### Finding the share of Ca replaced by Mg that gives Ca4LiB3N6 (Im-3m) a chosen lattice parameter a

The question is this. At which share of Ca replaced by Mg does the lattice parameter a of Ca4LiB3N6 (Im-3m) reach 6.813 Å, within 0.020 Å? We answer it with calculations using PET-OMat-S in UPET 0.3.1. The available settings are limited to 0, 25, 50, 75 and 100 %. Other settings cannot be computed.

The search begins at 25 %, and this run gives 7.004 Å. The result is too high, but one point alone does not show the direction. A second run at 50 % gives 6.873 Å.

That step brought us closer but did not reach the target. We go on to 75 % and obtain 6.758 Å. No available setting meets the target. Between the neighbours 50 % and 75 % the result crosses 6.813 Å, but both miss it by more than the tolerance. The nearer one is 75 %, which gives 6.758 Å. Drawing a straight line between them, we would expect the target at about 63 %.